Using LDA in VASP 6.6.1, we calculate the mean nearest-neighbour distance of 11 crystals that contain oxygen one by one until one comes within 0.01 Å of 1.86 Å. For each candidate the mean atomic mass is already available:

```json
[
  {"candidate": "Ti2NbWO8", "structure": "Cm", "mean atomic mass (u)": 42},
  {"candidate": "Ba2LaTi3O9", "structure": "P-3m1", "mean atomic mass (u)": 47},
  {"candidate": "In2O", "structure": "Pn-3m", "mean atomic mass (u)": 82},
  {"candidate": "Ti3GeO8", "structure": "P312", "mean atomic mass (u)": 29},
  {"candidate": "GaInO3", "structure": "Cmc2_1", "mean atomic mass (u)": 47},
  {"candidate": "WO3", "structure": "P6/mmm", "mean atomic mass (u)": 58},
  {"candidate": "TaAlO4", "structure": "Cmmm", "mean atomic mass (u)": 45},
  {"candidate": "WMo2TeO12", "structure": "Imm2", "mean atomic mass (u)": 43},
  {"candidate": "Sc2AlGaO6", "structure": "Cm", "mean atomic mass (u)": 28},
  {"candidate": "HfO2", "structure": "Pca2_1", "mean atomic mass (u)": 70},
  {"candidate": "HfTiO4", "structure": "I4_1md", "mean atomic mass (u)": 48}
]
```

Among crystals that contain oxygen, a higher mean atomic mass has mostly gone together with a larger mean nearest-neighbour distance in earlier results, which helps guide the choice here.

First up is GaInO3, with a mean nearest-neighbour distance of 1.91 Å.

Too high, so the next candidate should have a lower mean atomic mass. We take WMo2TeO12 (43 u) and get 1.85 Å.

The result falls inside the tolerance, so this crystal is the one we were after.